Locating a target band gap for AlP (zinc blende) by scanning the biaxial strain in the (111) plane

We determine the biaxial strain in the (111) plane at which the band gap of AlP (zinc blende) reaches 2.418 eV within 0.010 eV, using r2SCANh calculations in VASP. Crystal structures were relaxed beforehand with r2SCAN. The accessible settings are limited to -2.4, -1.6, -0.8 and 0 %.

A first calculation at −1.6 % returns 2.276 eV. Below target after one run, the search continues at −2.4 %, with a result of 2.187 eV. Next comes 0 %, the setting closest to the linear estimate of about −0.32 %. It gives 2.414 eV. The result agrees with the target of 2.418 eV within the tolerance, and the search is complete.